For ZnSiO3 (R32), we look for the biaxial strain in the (0001) plane that gives a band gap of 3.11 eV, accepting a deviation of 0.02 eV. The runs are done with GPAW at the PBE level. Each run must use one of the settings -1, 0, +1 and +2 %. Other settings are not available.

The starting point is 0 %, with a result of 2.99 eV. The value is below the target. A single run does not show the direction, so we try +1 % next and obtain 2.85 eV. A straight line through the two latest points gives about −0.9 %. We run the nearest available setting, −1 %, and get 3.12 eV. The target is reached within the tolerance after three runs, and the search is complete.

The table that follows records each run in turn, in the order of execution.

| strain (%) | band gap (eV) |
|---|---|
| 0 | 2.99 |
| 1 | 2.85 |
| −1 | 3.12 |